# Biaxial strain in the (001) plane as a control parameter for the volume per atom of NiPt5Si2Ge2 (Cm)

For NiPt5Si2Ge2 (Cm), the biaxial strain in the (001) plane is sought at which the volume per atom comes to 15.323 Å³, with a tolerance of 0.030 Å³. Each run is a SevenNet-l3i5 calculation in SevenNet. Calculations are available only at -3, -2, -1 and 0 %.

Beginning at 0 %, the calculation returns 15.407 Å³. It is known that stretching a crystal usually gives it more volume. Given a result that is too high, the search continued with −2 %, which gave 15.152 Å³. From a linear estimate through the last two points, the target lies at about −0.7 %. The next run therefore uses −1 % and gives 15.275 Å³. No available setting meets the tolerance. The results for −1 % and 0 %, which are neighbours, bracket the target of 15.323 Å³ without reaching it. Of the two, −1 % comes closest at 15.275 Å³. Linear interpolation places the target at about −0.6 %.